Searching crystals that contain manganese for the desired volume per atom

Among 14 crystals that contain manganese, the one with a volume per atom of 16.31 Å³, within 0.30 Å³, was sought by calculating one candidate after another with PBE in VASP. The candidates are listed below together with their mean atomic mass, known in advance.

| candidate | mean atomic mass (u) |
|---|---|
| La2MnFeO6 (P4/mmm) | 48.5 |
| MnSb (NiAs type) | 88.3 |
| Mn2CoCuSn2 (P-6m2) | 78.3 |
| DyY2Mn9Pt2 (C2/m) | 87.5 |
| MnZn3 (P-6m2) | 62.8 |
| DyMn6Sn6 (P6/mmm) | 92.6 |
| Lu6Mn15Fe8 (Fm-3m) | 80.0 |
| Mn8Ni6P7 (P-6) | 48.0 |
| Mn3Cu3Sn2 (Amm2) | 74.1 |
| MnFe2Co2 (C2/m) | 56.9 |
| Mn2SbP4 (Pnma) | 50.8 |
| CaMn4Al8 (I4/mmm) | 36.6 |
| Er4Mn3Sn8 (Pmm2) | 118.9 |
| Zr4Mn2C (Fd-3m) | 69.5 |

Among crystals that contain manganese, a higher mean atomic mass has mostly gone along with a larger volume per atom in earlier results, which served as a guide in this search. Starting with CaMn4Al8, the calculation yields 15.29 Å³. Being too low, the result leads to Mn8Ni6P7, a candidate with a higher mean atomic mass of 48.0 u. Its calculation gives 11.86 Å³. The value for Mn8Ni6P7 runs counter to the rule of thumb and moves away from the target, so the mean atomic mass alone does not settle the matter, and the search continues. To raise the value, the search moves to a higher mean atomic mass and takes Mn2CoCuSn2 (78.3 u), which gives 15.46 Å³. Drawing a straight line through the last two points gives a mean atomic mass of roughly 85.5 u for the target, and the nearest remaining candidate, DyY2Mn9Pt2 (87.5 u), yields 16.12 Å³. This crystal meets the target within the tolerance and ends the search.